**A crystal with a chosen band gap among crystals that contain nitrogen**

Among 11 crystals that contain nitrogen, we search for a band gap of 3.111 eV, with a tolerance of 0.200 eV. The band gap is calculated for one candidate after another, with PBEsol+D3(BJ) in Quantum ESPRESSO. The following table gives the mean nearest-neighbour distance of every candidate, taken from earlier calculations.

\begin{tabular}{lrr}
\hline
candidate & structure & mean nearest-neighbour distance (Å) \\
\hline
Al2BP2N & P3m1 & 1.9367 \\
CsLiSnN2 & P-4m2 & 2.2797 \\
AlN & wurtzite & 1.8817 \\
Al4SeCN2 & I-42m & 1.9848 \\
GaAlN2 & P-4m2 & 1.8986 \\
GaN & rock salt & 2.0967 \\
AlPN2 & P-6m2 & 1.8062 \\
AlBN2 & P3m1 & 1.6348 \\
Al4CN2O & I-42m & 1.8986 \\
BN & zinc blende & 1.5564 \\
InN & zinc blende & 2.1392 \\
\hline
\end{tabular}

For crystals that contain nitrogen, earlier results show that the mean nearest-neighbour distance and the band gap mostly move in opposite ways. So a larger mean nearest-neighbour distance points to a smaller band gap. I chose candidates with this in mind. First we calculate AlPN2. It gives 0.000 eV. The result is below the target. The next candidate should have a smaller mean nearest-neighbour distance. We choose BN, at 1.5564 Å. It gives 4.304 eV. A linear estimate from the last two results gives a mean nearest-neighbour distance of about 1.6256 Å. AlBN2 is the closest of the remaining candidates, with 1.6348 Å. It gives 3.997 eV. The closest result was AlBN2's, at 3.997 eV. It is still outside the range where the wanted crystal should be. That range is 1.6348 Å to 1.8062 Å for the mean nearest-neighbour distance, based on the results so far and the search rule. No untried candidate falls inside it, so the search ends here.